# Matching a wanted mean nearest-neighbour distance within crystals that contain cobalt

Among 11 crystals that contain cobalt, I looked for one with a mean nearest-neighbour distance of 2.085 Å, within 0.020 Å. I calculated the mean nearest-neighbour distance with SevenNet-0 in SevenNet 0.13.0, one candidate at a time. Each candidate is listed below with its mean atomic mass, known in advance.

```json
[
  {"candidate": "Co8SiGe3", "structure": "P-6m2", "mean atomic mass (u)": 59.79},
  {"candidate": "Co3Ru", "structure": "Cmc2_1", "mean atomic mass (u)": 69.47},
  {"candidate": "CrCo5", "structure": "Amm2", "mean atomic mass (u)": 57.78},
  {"candidate": "CoGe2", "structure": "Cmce", "mean atomic mass (u)": 68.06},
  {"candidate": "CoCu", "structure": "NiAs type", "mean atomic mass (u)": 61.24},
  {"candidate": "BaSrCo2O6", "structure": "P-6m2", "mean atomic mass (u)": 43.88},
  {"candidate": "CoNiCuRh", "structure": "Pmm2", "mean atomic mass (u)": 71.02},
  {"candidate": "Al2CoCuRu2", "structure": "P4/mmm", "mean atomic mass (u)": 63.10},
  {"candidate": "La2AlCoO6", "structure": "P4/mmm", "mean atomic mass (u)": 45.97},
  {"candidate": "TiCo2MoSi2", "structure": "Pmn2_1", "mean atomic mass (u)": 52.98},
  {"candidate": "Fe2CoNi3B6", "structure": "Amm2", "mean atomic mass (u)": 34.30}
]
```

Earlier results show that, among crystals that contain cobalt, a higher mean atomic mass mostly goes with a larger mean nearest-neighbour distance. This guided which candidate I tried next.

First I calculated CrCo5 and got 2.428 Å.

That is too high, so I moved to a crystal with a lower mean atomic mass: BaSrCo2O6, at 43.88 u. It gave 2.075 Å.

This crystal is the one I was looking for, so the search ends here.